Among 8 films with (10-10) faces, I searched for one with a surface energy within 0.1 J/m² of 2.3 J/m², calculating the candidates one at a time with PET-OMat-S in UPET 0.3.1.

For each candidate, the mean nearest-neighbour distance is already known from earlier calculations. I collect these values in the following table.

| candidate | crystal structure | film | mean nearest-neighbour distance (Å) |
|---|---|---|---|
| Sc2AlN3(10-10) | P-3m1 | 8.0 Å | 2.014 |
| V3CN2(10-10) | P-3m1 | 5.1 Å | 1.881 |
| CuSn(10-10) | NiAs type | 10.9 Å | 2.611 |
| ScVC2(10-10) | R-3m | 5.3 Å | 1.906 |
| Na3P(10-10) | P6_3/mmc | 12.8 Å | 2.767 |
| PtSn(10-10) | NiAs type | 7.1 Å | 2.727 |
| Ni2P(10-10) | P-62m | 15.1 Å | 2.227 |
| VAlC2(10-10) | P6_3mc | 11.4 Å | 1.936 |

For films with (10-10) faces, earlier results indicate that a larger mean nearest-neighbour distance mostly goes with a smaller value of surface energy, and I chose the candidates with this in mind.

The first candidate is PtSn(10-10), and its surface energy comes out as 0.8 J/m². The result lies below the target, so the next candidate was Sc2AlN3(10-10), with a smaller mean nearest-neighbour distance of 2.014 Å. Its result is 2.8 J/m². The linear estimate from the last two results is a mean nearest-neighbour distance of about 2.192 Å. Among the remaining crystals, Ni2P(10-10) with 2.227 Å is nearest, and its result is 1.3 J/m². After three runs, the search ends without a match. From the results so far and the rule that guided the search, I expected the wanted crystal to have a mean nearest-neighbour distance between 2.014 Å and 2.227 Å, but none of the untried candidates falls in that range. The closest result was that of Sc2AlN3(10-10), at 2.8 J/m².